We want to know the strain along [110] under uniaxial stress for which the maximum atomic spin moment of HfCoNiSi2 (I-4m2) comes to 0.287 μB within 0.010 μB. Calculations with PBEsol, carried out in VASP 6.6.1, will tell us. You are limited to the settings -0.5, 0, +0.5 and +1 %, and no runs can be made at values in between.

At +1 %, where we start, the calculation gives 0.365 μB. Since the first run already sat at an end of the range and came out too high, the search can only move the other way. 0 % gives 0.286 μB. The result is within the accepted tolerance, so we can stop. An interpolation between the runs places the exact value of 0.287 μB at about +0.013 %.